Among 14 crystals of space group R-3m, we look for an effective electron mass of 0.413 mₑ. Anything within 0.030 mₑ will do. The effective electron mass comes from PBEsol calculations in VASP, done for one candidate after another. The table below lists the band gap for each candidate. These values come from earlier calculations.

```
candidate    band gap (eV)
HfSiO4               1.680
YAuO2                2.555
BaCdCl2F2            3.123
La4HfTi3O14          2.998
Li2TaCo3O8           0.835
Y2Al3In3N8           1.388
Sc2GaInN4            1.633
AuIrSe2              0.509
NaBiS2               1.395
Sc2InB2N5            0.424
LiInS2               1.623
Na4LiF5              6.405
CaSnS2               1.112
Y2Al5InN8            0.765
```

In earlier results for crystals of space group R-3m, band gap and effective electron mass mostly rise together. So we pick candidates by their band gap. Our first calculation is for La4HfTi3O14. It gives 1.038 mₑ. Since the value exceeds the target, the next candidate should have a smaller band gap. This is Y2Al5InN8, at 0.765 eV, which yields 0.425 mₑ. That is our crystal. In total we made two runs.